## The pressure needed for a chosen volume per atom in Si7Ge2C5 (R3m)

For Si7Ge2C5 (R3m), which pressure brings the volume per atom to 12.67 Å³, within 0.02 Å³? We calculate it with LDA, using the unnamed code. The available runs are at 0, 1, 2 and 4 GPa only.

At 0 GPa the result is 12.77 Å³. So far the result is too high. The physics helps here: pressure lowers the volume per atom. Following that, we run 2 GPa and obtain 12.57 Å³.

A linear estimate through the last two runs points to about 1.0 GPa. We run the nearest setting, 1 GPa, and obtain 12.67 Å³. That is inside the tolerance. No further runs are needed.